A target density for Si5Ge2Sn (P3m1) and the biaxial strain in the (0001) plane that yields it

This search concerns Si5Ge2Sn (P3m1). We want its density to come to 3.76 g/cm³, within 0.01 g/cm³, by choosing the biaxial strain in the (0001) plane. Each setting is calculated with PET-OMat-S in UPET 0.3.1. Settings in between cannot be run. The allowed settings are -1.6, -0.8, 0, +0.8 and +1.6 %.

We begin with 0 %. This gives 3.67 g/cm³.

So far the result is too low. Since stretching a crystal usually lowers its density, we move to -1.6 %. The result is 3.76 g/cm³.

This value is close enough to the target. No further runs are needed.